Among 8 crystals of space group I4mm that contain germanium, one with a lattice parameter a of 4.5313 Å, within 0.0500 Å, is wanted. The calculations are done with LDA in GPAW 26.7.0, candidate by candidate. The table below lists the mean atomic mass of each candidate, which is already known.

| candidate | mean atomic mass (u) |
|---|---|
| SrPtGe3 | 100.1 |
| LaFeGe3 | 82.5 |
| LaIrGe3 | 109.8 |
| CsPtGe3 | 109.2 |
| MoSiGe | 65.6 |
| LaRhGe3 | 91.9 |
| VSiGe | 50.6 |
| WSiGe | 94.9 |

The choice of candidate is guided by earlier results for crystals of space group I4mm that contain germanium, in which a higher mean atomic mass mostly came with a larger lattice parameter a. First, we calculate LaRhGe3. The result is 4.3674 Å. Since the result is below the target, we look for a higher mean atomic mass. SrPtGe3, at 100.1 u, gives 4.4479 Å. Drawing a straight line through the previous two points, the target should be near a mean atomic mass of 108.6 u. The nearest remaining candidate is CsPtGe3, at 109.2 u, which gives 4.5471 Å. With a result this close to 4.5313 Å, this crystal is the answer, found after three runs.